This page records a search among 8 crystals that contain zirconium for a density of states near the Fermi level of 0.448 states/eV per atom (tolerance 0.020 states/eV per atom). Calculations were done one by one with PW91 in GPAW. Before these calculations, the structures had been relaxed with PBEsol.

The table below lists the mean atomic mass of each candidate, which was already known.

```
candidate	structure	mean atomic mass (u)
ZrPt3Si3Ge	Pm	104.17
ZrMoN2	P4/mmm	53.80
ZrSiO	P4/nmm	45.10
ZrCdH3	Cmcm	41.33
ZrCu	Cm	77.39
ZrTiN2	P-6m2	41.78
ZrNbN2	P4/mmm	53.04
ZrNiSiGe	Pm	62.66
```

I chose the next candidate using a trend from earlier results for crystals that contain zirconium: where the mean atomic mass is higher, the density of states near the Fermi level is mostly higher as well.

1. The first candidate is ZrCdH3, and its density of states near the Fermi level comes out as 0.249 states/eV per atom.
2. Too low. I moved to ZrNbN2, whose mean atomic mass is higher at 53.04 u, and got 0.449 states/eV per atom.

That is close enough to 0.448 states/eV per atom, so the search ends with this crystal.